Search over biaxial strain in the (0001) plane for a target density of ZrHfS4 (P-3m1)

Target: a density of 5.245 g/cm³ (tolerance 0.010 g/cm³) for ZrHfS4 (P-3m1), to be reached by adjusting the biaxial strain in the (0001) plane. Method LDA, code SIESTA. No settings other than -1.6, -0.8, 0, +0.8 and +1.6 % can be run.

At +1.6 %, the result is 5.173 g/cm³. The search moves to 0 %, because the value is too low and stretching a crystal usually lowers its density. At 0 % the result is 5.307 g/cm³. From the last two runs, a linear estimate gives roughly +0.74 %. The closest setting that can be used is +0.8 %. It yields 5.239 g/cm³. That meets the target of 5.245 g/cm³. Search complete.